**Target formation energy for GaCuBr4 (C2/m): scan of share of Br replaced by I**

The formation energy of GaCuBr4 (C2/m) is to reach -0.7321 eV/atom within 0.0100 eV/atom. The share of Br replaced by I needed is found by calculations with PBE+D3(BJ) in Quantum ESPRESSO. Of all settings, only 0, 25, 50, 75 and 100 % can be used for runs.

Starting at 100 %, the result is -0.5336 eV/atom. 50 % is tried next, as the first run, made at the outermost setting, came out too high and left settings on one side only. Result: -0.6310 eV/atom. Moving further the same way, to 25 %, gives -0.6720 eV/atom.

Right direction, not far enough. Next 0 %: -0.7335 eV/atom. The search is complete after four runs, as this result lies within tolerance. The setting for exactly -0.7321 eV/atom, interpolated between runs, is about 0.6 %.